A crystal with a band gap of 0.4 eV, within 0.1 eV, was sought among 11 crystals that contain bismuth. The band gap was calculated for one candidate after another with PW91 in FLEUR. Structural relaxation had been carried out beforehand with PBE. The following table lists the mean atomic mass of each candidate, as already known:

```
candidate	mean atomic mass (u)
Al3BiO6 (R3)	39
BiTe (rock salt)	168
LaAl2BiO6 (P4/mmm)	50
Bi4PBrO4 (C2/m)	101
TiBiO3 (cubic perovskite)	61
Ca2Mg4Bi3As (Cm)	88
Cu3Bi2 (P-3m1)	122
AlBiO3 (cubic perovskite)	57
ScBiSO2 (I4mm)	64
ScBiTeO2 (I4mm)	83
GaNi2Bi (Pmn2_1)	99
```

For crystals that contain bismuth, a higher mean atomic mass has been found in earlier results to go mostly with a smaller band gap. The choice was guided by this.

For LaAl2BiO6, the first candidate, the band gap came out as 2.9 eV.

To bring the result down, Cu3Bi2 was taken next, as its mean atomic mass of 122 u is higher. It gave 0.0 eV.

A linear estimate from the last two results places the target at a mean atomic mass of about 112 u. The nearest remaining candidate is Bi4PBrO4, at 101 u, which gave 0.5 eV.

The tolerance is met, so this is the crystal that was being looked for.